The question is which of 13 crystals that contain aluminium has a Young's modulus of 44.1 GPa, to within 8.0 GPa. Candidates are calculated one after the other with PET-OMat-S in UPET.

Previous calculations have determined the volume per atom of all candidates. The table gives these results.

```json
[
  {"candidate": "Al4AgAu2Pt", "structure": "P2_1", "volume per atom (Å³)": 17.1},
  {"candidate": "Al6CoNi2", "structure": "P-31m", "volume per atom (Å³)": 13.7},
  {"candidate": "Al4Co3Rh", "structure": "Im-3m", "volume per atom (Å³)": 12.2},
  {"candidate": "TiAlWC", "structure": "P6_3mc", "volume per atom (Å³)": 13.5},
  {"candidate": "V6AlSiC4", "structure": "P-6m2", "volume per atom (Å³)": 10.8},
  {"candidate": "GaAlAs2", "structure": "R3m", "volume per atom (Å³)": 23.7},
  {"candidate": "Al2Ga3Sb3N2", "structure": "Cm", "volume per atom (Å³)": 20.5},
  {"candidate": "ScAlBr5Cl", "structure": "P1", "volume per atom (Å³)": 27.4},
  {"candidate": "AlPtIr", "structure": "P3m1", "volume per atom (Å³)": 14.7},
  {"candidate": "Sc3AlGaN5", "structure": "Cm", "volume per atom (Å³)": 10.7},
  {"candidate": "Al2NiAg", "structure": "R3m", "volume per atom (Å³)": 15.0},
  {"candidate": "Al2GaInS6", "structure": "R3", "volume per atom (Å³)": 19.0},
  {"candidate": "TiAlNi6", "structure": "Pmm2", "volume per atom (Å³)": 11.5}
]
```

Among crystals that contain aluminium, a larger volume per atom mostly goes with a smaller value of the Young's modulus, according to earlier results. The search uses this relation. The first candidate is Al2NiAg. Its Young's modulus comes out as 104.6 GPa. The value exceeds the target, so the search moves to a larger volume per atom. The next candidate, Al2GaInS6, has 19.0 Å³. It yields 95.6 GPa. Too high a value calls for a larger volume per atom. The candidate Al2Ga3Sb3N2, with 20.5 Å³, is calculated next and gives 76.4 GPa. The last two results define a straight line that meets the target at a volume per atom near 23.0 Å³. The candidate GaAlAs2, with 23.7 Å³, comes closest. The calculation gives 98.3 GPa. With GaAlAs2, the value moved away from the target instead of toward it. The volume per atom does not account for everything. The search is continued. Since the result is too high, a candidate with a larger volume per atom is chosen. ScAlBr5Cl has a volume per atom of 27.4 Å³ and gives 47.6 GPa. This is the crystal that was looked for. No further candidate needs to be examined.